Tuning the mean nearest-neighbour distance of Hf3TiO8 (I-42m) through the pressure

This part of the report searches for the pressure that gives Hf3TiO8 (I-42m) a mean nearest-neighbour distance of 1.955 Å, within 0.001 Å, based on calculations with PBEsol in VASP 6.6.1. Only the settings 0, 4, 8, 12 and 16 GPa were available for the runs.

The first run, at 0 GPa, gives 1.970 Å. It is known that pressure usually brings the atoms closer together. As the current value was too high, this pointed towards 4 GPa, and that run returned 1.965 Å. The last two runs give a straight line that meets the target at roughly 12.0 GPa, and the run at the closest available setting, 12 GPa, gives 1.956 Å. This is close enough to the target of 1.955 Å, so the search ended after three runs.

All the runs discussed so far are summarised below in the sequence in which they were performed.

| pressure (GPa) | mean nearest-neighbour distance (Å) |
|---|---|
| 0 | 1.970 |
| 4 | 1.965 |
| 12 | 1.956 |